For Lu2AlGaO6 (R3), the density depends on share of Lu replaced by Sc. Which value gives 7.329 g/cm³, within 0.200 g/cm³? PBE calculations in the unnamed code decide. Only a limited set of settings is available. It consists of 0, 25, 50, 75 and 100 %.

At 100 %, the first run gives 4.462 g/cm³.

At the end of the range, the first run gave a value that is too low. That leaves settings on one side only. Next is 50 %, which gives 6.324 g/cm³.

Draw a straight line through the last two results. It hits the target at about 23 %. We run the nearest setting, 25 %, and get 7.240 g/cm³.

Close enough. The target of 7.329 g/cm³ is reached, and the search ends after three runs.